# The pressure at which Li (bcc) reaches a desired lattice parameter a

To find where the lattice parameter a of Li (bcc) comes to 3.36 Å, within 0.01 Å, we vary the pressure and calculate each setting with PBEsol in ABINIT 10.8.3. Each candidate setting must come from this list: 0, 0.5, 1 and 2 GPa.

The search opens at 0 GPa with a result of 3.43 Å. So far the result is too high, and physics points the way: pressure usually shortens the lattice parameters. The search therefore tries 1 GPa and obtains 3.36 Å. The value falls inside the tolerance around the target, which ends the search after two runs.